### Worked example: searching point defects in crystals that contain arsenic for a target maximum gap near the Fermi level

Our goal is a crystal with a maximum gap near the Fermi level of 0.88 eV, allowing 0.03 eV either way. There are 12 point defects in crystals that contain arsenic to choose from, and each calculation, done with PBEsol in Quantum ESPRESSO 7.5, covers one of them. For each candidate, the change in volume per atom is known from earlier calculations and is shown in the table.

```
candidate    crystal structure                      defect  change in volume (%)
Ga4In2As5P                Pmm2  Zn-doped, cell of 24 atoms                -0.372
AlInAs2                  P-4m2  Ga-doped, cell of 32 atoms                -1.324
Al4As3P                    R3m  Se-doped, cell of 32 atoms                 0.525
Al3Sb2As                  P3m1                    12.5% Ge                -1.912
Al2BAsP2                 I-4m2  Zn-doped, cell of 30 atoms                 2.724
Rb2Al2As2O7               Imm2                     14.3% N                 2.265
Sr4As2O                 I4/mmm  Ba-doped, cell of 35 atoms                 0.868
Tl3AsS3                    R3m  Te-doped, cell of 28 atoms                 0.430
Al5InAs4P2                Pmm2  Si-doped, cell of 24 atoms                 1.098
B3As2P                    Imm2  Se-doped, cell of 30 atoms                 0.119
Al2SbAs                  P-4m2  Te-doped, cell of 32 atoms                 1.427
Ir2SbAsS2                 P2_1  Te-doped, cell of 24 atoms                 0.276
```

Earlier results for point defects in crystals that contain arsenic show that those with a larger change in volume per atom mostly have a larger maximum gap near the Fermi level. We use this to guide the choice.

As a first try we take Ga-doped AlInAs2. The calculated maximum gap near the Fermi level is 0.67 eV.

Since the result is too low, Zn-doped Ga4In2As5P comes next. Its change in volume per atom of -0.372 % is larger. The calculation gives 0.22 eV.

Contrary to what we expected, Zn-doped Ga4In2As5P is further from the target. Clearly, more than the change in volume per atom matters. Since the result is too low, Si-doped Al5InAs4P2 comes next. Its change in volume per atom of 1.098 % is larger. The calculation gives 0.87 eV.

This crystal fits the target, and the search is done.